We search 10 point defects in crystals that contain rhodium for a substitution energy of 0.84 eV, within 0.09 eV, calculating one candidate after another with SevenNet-0 as implemented in SevenNet. The distance to the site's neighbours of every candidate is already known from earlier calculations. The table below collects these values.

\begin{tabular}{lrrr}
\hline
candidate & crystal structure & defect & mean distance to neighbours (Å) \\
\hline
RhO2 & P4\_2/mnm & N-doped, cell of 24 atoms & 1.93 \\
LiRhB2 & P-6m2 & C-doped, cell of 24 atoms & 1.46 \\
MgRh2O4 & spinel & In-doped, cell of 56 atoms & 2.13 \\
Al4Co3Rh & Im-3m & Fe-doped, cell of 32 atoms & 2.53 \\
MnAl2FeRh4 & P4/mmm & Co-doped, cell of 32 atoms & 2.60 \\
RhSn2 & I4/mcm & Bi-doped, cell of 24 atoms & 3.31 \\
Al3Rh & P4/mmm & Zn-doped, cell of 32 atoms & 2.73 \\
FeRh & CsCl type & Au-doped, cell of 32 atoms & 2.67 \\
Rh6Sn5B2 & P-62m & O-doped, cell of 26 atoms & 2.26 \\
Pt5Rh & P4/mmm & Cu-doped, cell of 54 atoms & 2.76 \\
\hline
\end{tabular}

Earlier work on point defects in crystals that contain rhodium suggests a helpful rule for them: where the distance to the site's neighbours is larger, the substitution energy is mostly lower. This guides the choice.

Starting with Fe-doped Al4Co3Rh, the calculation gives 1.20 eV. With the result above the target, we try Au-doped FeRh, whose distance to the site's neighbours of 2.67 Å is larger. Its result is 0.84 eV. This crystal fits the target of 0.84 eV, which ends the search.